A target surface energy among films with (010) faces that contain carbon

Which of 14 films with (010) faces that contain carbon has a surface energy of 1.50 J/m², within 0.10 J/m²? Calculations with PBEsol in VASP, one candidate at a time, can find out. The table below lists the mean nearest-neighbour distance of each candidate, taken from earlier calculations.

<table>
<tr><th>candidate</th><th>crystal structure</th><th>film</th><th>mean nearest-neighbour distance (Å)</th></tr>
<tr><td>Ta3Nb2C5(010)</td><td>Immm</td><td>6.7 Å</td><td>2.1500</td></tr>
<tr><td>MgCd2C3N6(010)</td><td>C2/m</td><td>10.3 Å</td><td>1.4804</td></tr>
<tr><td>KSeCN(010)</td><td>Pbcm</td><td>13.4 Å</td><td>1.7605</td></tr>
<tr><td>Si3GeC2(010)</td><td>Cc</td><td>5.1 Å</td><td>1.9394</td></tr>
<tr><td>KLaC2O6(010)</td><td>Cm</td><td>5.2 Å</td><td>1.5255</td></tr>
<tr><td>Si4GeC(010)</td><td>Imm2</td><td>7.2 Å</td><td>2.1193</td></tr>
<tr><td>Ti2Nb3CN4(010)</td><td>Immm</td><td>4.3 Å</td><td>2.1127</td></tr>
<tr><td>VW2CN2(010)</td><td>Amm2</td><td>8.5 Å</td><td>2.0747</td></tr>
<tr><td>IrCS4(010)</td><td>P2_1/c</td><td>11.3 Å</td><td>1.8790</td></tr>
<tr><td>Ti2WMoC4(010)</td><td>C2/m</td><td>4.6 Å</td><td>2.0793</td></tr>
<tr><td>Ti2Mo2CN(010)</td><td>Imm2</td><td>4.2 Å</td><td>2.0356</td></tr>
<tr><td>Ta2SeC(010)</td><td>Imm2</td><td>8.1 Å</td><td>2.2766</td></tr>
<tr><td>ZrHf3CN(010)</td><td>Amm2</td><td>3.8 Å</td><td>2.1978</td></tr>
<tr><td>HfTa2C3(010)</td><td>Immm</td><td>4.5 Å</td><td>2.1635</td></tr>
</table>

Among films with (010) faces that contain carbon, a larger mean nearest-neighbour distance has mostly gone together with a higher surface energy in earlier results, and that pattern guides the search.

To begin, KSeCN(010) is calculated. Its surface energy is 0.18 J/m². Since the value is below the target, Ti2WMoC4(010) follows, its mean nearest-neighbour distance of 2.0793 Å being larger. It returns 3.40 J/m². A linear estimate aims at a mean nearest-neighbour distance of about 1.8912 Å, and IrCS4(010), at 1.8790 Å, is the nearest candidate remaining. It gives 0.63 J/m². Going by a straight line through the last two results, the target should sit at a mean nearest-neighbour distance of about 1.9419 Å. Next comes Si3GeC2(010) (1.9394 Å), giving 1.55 J/m². This is the crystal the search was looking for, found after four runs.